A density of states near the Fermi level of 0.208 states/eV per atom, within 0.007 states/eV per atom, was sought for TiTe (WC type) by varying the share of Ti replaced by Hf. All runs were performed with HSE06 in the unnamed plane-wave code. The settings available for the runs are limited to 0, 50, 83.3 and 100 %.

The first run, at 83.3 %, gave 0.168 states/eV per atom. As the value was too low and the direction of change was not yet known, a second run was made at 100 %. It gave 0.136 states/eV per atom. By a linear estimate, the target is reached at about 62 %. The run at the nearest setting, 50 %, yielded 0.208 states/eV per atom. The search was concluded at 50 %, where 0.208 states/eV per atom meets the target, after three runs.

All runs are summarized below in chronological order.

```json
[
  {"share replaced (%)": 83.3, "DOS within 0.4 eV of the Fermi level (states/eV per atom)": 0.168},
  {"share replaced (%)": 100, "DOS within 0.4 eV of the Fermi level (states/eV per atom)": 0.136},
  {"share replaced (%)": 50, "DOS within 0.4 eV of the Fermi level (states/eV per atom)": 0.208}
]
```